Goal: the biaxial strain in the (001) plane at which KMgSb (P4/nmm) has a minimum direct gap of 2.824 eV, within 0.008 eV. Calculations with TASK in GPAW. All structures had been relaxed with PBE before these calculations. The settings are limited to -3, -2, -1 and 0 %.

Beginning at 0 %: 2.875 eV. Too high at the first run, which used the outermost setting. The next run therefore uses −1 % and gives 2.823 eV. The target of 2.824 eV is met within tolerance, so the search stops here. An interpolation between runs puts exactly 2.824 eV at about −0.98 %.